**Setting the strain normal to the plane of V2WMoS8 (Pmm2) by adjusting the biaxial strain in the (010) plane**

Target: a strain normal to the plane of -0.382 % for V2WMoS8 (Pmm2), within 0.060 %. The biaxial strain in the (010) plane is varied in PBE+D3(BJ) runs with VASP. We can run at -1.6, -0.8, +0.8 and +1.6 % only.

The search starts at -0.8 %, which gives 0.244 %. The current result is too high. This points to +0.8 %, because a crystal that is stretched in a plane usually gets thinner across it, and the run at +0.8 % gives -0.361 %. The target, -0.382 %, is reached within tolerance, so the search ends here after two runs.